We look for a crystal with a mean nearest-neighbour distance of 2.5380 Å within 0.0300 Å among 13 crystals of space group P4mm. Each candidate gets its own r2SCAN calculation in GPAW. The table below lists the known mean atomic mass of each candidate.

```
candidate   mean atomic mass (u)
CsNaHI                      71.0
Nb2Cr2CN                    52.6
SrHfSb2Te2                 127.5
KSnO3                       41.2
Hf2TaWN2                   125.0
TiTaCoRu                    97.2
SrHfSb2Se2                 111.3
BaCa2AsP                    64.7
BaSrPb2O6                   73.5
Ba2VAsN4                    57.1
TaWMo2N2                    97.5
Sc2AlInN4                   36.0
HfTaZnPt                   155.0
```

To choose candidates, we use a trend from earlier results: among crystals of space group P4mm, a higher mean atomic mass mostly comes with a larger mean nearest-neighbour distance.

First we compute SrHfSb2Se2 and find a mean nearest-neighbour distance of 2.8742 Å. The value lies above the target, so the next candidate has a lower mean atomic mass: BaSrPb2O6 at 73.5 u, giving 2.2800 Å. A linear estimate from the last two results suggests a mean atomic mass of roughly 89.9 u. The closest remaining candidate is TiTaCoRu (97.2 u), which yields 2.6460 Å. The results so far and the search rule put the mean atomic mass of the wanted crystal between 73.5 u and 97.2 u. No untried candidate falls in that range, so the search ends without a match. The closest result belongs to TiTaCoRu, with 2.6460 Å.